Which of 13 films that contain germanium has an ionisation energy of 4.735 eV, to within 0.100 eV? The ionisation energy is obtained candidate by candidate from LDA calculations in SIESTA 5.4.2. Before these calculations, the structures had been relaxed using r2SCAN. Each candidate's band gap has been determined in earlier calculations. The values are as follows.

```
candidate	crystal structure	film	band gap (eV)
Ge3C2(110)	Imm2	11.4 Å	0.209
MgSc2GeO6(010)	P2_1/c	10.6 Å	3.041
GeSnSeS(11-20)	R3m	6.0 Å	0.915
LiGe2N3(110)	Cmc2_1	14.3 Å	2.578
GeO2(101)	rutile	4.8 Å	3.299
Ge4SnTe4Se(11-20)	R3m	6.3 Å	0.743
GeSnSb2Te5(010)	Cm	12.4 Å	0.564
Al4GeO8(001)	C2/m	7.6 Å	1.764
Ge2SnO6(001)	C2/c	7.9 Å	0.878
Sc2GeTe3Se(010)	Imm2	11.6 Å	0.412
HfGeN2O(010)	Cc	12.3 Å	1.960
SiGe(11-20)	wurtzite	11.9 Å, H-capped	1.179
Ge2N2O(110)	Cmc2_1	19.7 Å	2.140
```

The choice of candidates rests on a trend seen in earlier results for films that contain germanium, where a larger band gap mostly comes with a higher ionisation energy.

1. For the first candidate, LiGe2N3(110), the calculation gives 5.876 eV.
2. The value lies above the target. The search therefore moves to Al4GeO8(001), with a smaller band gap of 1.764 eV, and obtains 6.922 eV.
3. With Al4GeO8(001), the result moves away from the target, which shows that the band gap is not all that counts. The search is continued. A result above the target calls for a crystal with a smaller band gap. The next candidate, Sc2GeTe3Se(010) (0.412 eV), gives 4.841 eV.
4. The last two results, taken on a straight line, point to a band gap of about 0.343 eV. The closest remaining crystal, Ge3C2(110) with 0.209 eV, gives 4.785 eV.

This crystal is therefore the one sought, and the search ends.